# Finding the share of Ga replaced by Al that gives Ga4AsP3 (Cm) a set static permittivity

Task: find the share of Ga replaced by Al at which Ga4AsP3 (Cm) has a static permittivity of 13.35 ± 0.10, using PBEsol in the unnamed plane-wave code. Calculations are limited to the settings 0, 25, 50, 75 and 100 %.

We start at 50 % and obtain 11.94. Too low. With a single point the direction is unknown, so we try 75 %, which gives 11.36. The value moved away from the target, so we turn around and try 25 %, which gives 12.62. The target is still not reached after a step in the right direction, so the next run is at 0 %: 13.30. That meets the target 13.35 within the tolerance. Search complete after four runs.